An elastic constant C11 of 93 GPa, to within 5 GPa, is sought among 11 crystals of space group I-4m2 that contain phosphorus. Each candidate in turn is calculated with MACE-MPA-0 in MACE.

The following table lists the formation energy of the candidates, drawn from calculations carried out earlier.

```
candidate,formation energy (eV/atom)
LuCoCuP2,-0.77
Al5SbAs2P2,-0.45
In5AsP4,-0.23
CaCoNiP2,-0.83
CaNiCuP2,-0.71
In5As4P,-0.24
CaNiAuP2,-0.55
In2BAsP2,0.06
Al5As4P,-0.51
AlIn2AsP2,-0.34
In3AsP2,-0.24
```

For crystals of space group I-4m2 that contain phosphorus, previous results indicate that the formation energy and the elastic constant C11 tend to move in opposite directions, a higher formation energy mostly accompanying a lower elastic constant C11. The next candidate is chosen with this in mind. The search starts with In3AsP2, which gives 105 GPa. The result is above the target, which points to a crystal with a higher formation energy. In5AsP4, whose formation energy is −0.23 eV/atom, gives 108 GPa. With In5AsP4 the result moves the wrong way, so the formation energy is only a rough guide. The search continues from here. Since the result exceeds the target, In2BAsP2 is chosen next for its higher formation energy of 0.06 eV/atom. Its value is 95 GPa. The search therefore ends here, after three runs, with this crystal as the answer.